The target is a mean nearest-neighbour distance of 2.3374 Å for CaF2 (fluorite), with a tolerance of 0.0020 Å. The setting varied is the biaxial strain in the (001) plane. Each run uses PBE+D3(BJ) in VASP 6.6.1. Calculations are available only at -3, -2, -1 and 0 %.

The starting point is 0 %. There the value is 2.3711 Å. A result that is too high calls for a change of setting. The change is chosen because stretching a crystal usually moves its atoms apart. −2 % is taken next. It yields 2.3491 Å. A straight line through the last two runs reaches the target at about −3.1 %. The nearest available setting is −3 %. It gives 2.3386 Å. The result matches the target of 2.3374 Å within the tolerance. No further run is needed.